# Finding a crystal with a chosen band gap among crystals that contain zinc

The question here is which of 13 crystals that contain zinc has a band gap of 0.6 eV, within 0.1 eV. We calculate the band gap for one candidate at a time, using PBE+D3(BJ) in Quantum ESPRESSO. The crystal structures had been relaxed with r2SCAN before these calculations.

For every candidate we already know the mean atomic mass, as listed below.

```
candidate   structure  mean atomic mass (u)
CdZnS2            R3m                  60.5
Mg3Zn5O8           Pm                  33.0
Zn3Cd2HgS6         P1                  67.8
ZnHgS2             Cm                  82.5
ZnF2           rutile                  34.5
Na6ZnSn2         C2/m                  49.0
ZnSnBiP          Pmm2                 106.0
ZnIn2SnO6       P-6m2                  51.0
ZnHg5Te6         P31m                 152.8
Mg3Zn3Se5S         Cm                  58.0
Zn2CdHgS4          Cm                  71.5
CdZnS2             Cm                  60.5
ZnCd2HgS4        P3m1                  77.4
```

In crystals that contain zinc, as earlier results show, the band gap mostly decreases as the mean atomic mass becomes higher. This served as our guide in the search.

Our first candidate, Zn3Cd2HgS6, gives a band gap of 1.2 eV. The result is above the target. We therefore pick ZnHgS2, whose mean atomic mass is higher at 82.5 u, and obtain 0.6 eV. This is the crystal we were looking for, so the search ends here.